Search over biaxial strain in the (001) plane for a prescribed volume per atom of Sc2Ni3Ru3C2 (P-4m2)

Calculations with MACE-MPA-0 in MACE 0.3.16 are carried out at several settings of biaxial strain in the (001) plane in order to determine where the volume per atom of Sc2Ni3Ru3C2 (P-4m2) reaches 12.452 Å³, within 0.030 Å³. Calculations are available only at the following settings: -2, -1, 0, +1 and +2 %.

The first run, at 0 %, gives 12.613 Å³.
At this stage the result is too high. It is known that stretching a crystal usually gives it more volume. The search therefore moves to -1 %, where the calculated value is 12.458 Å³.
This value agrees with the target of 12.452 Å³ within the tolerance, so no further run is required.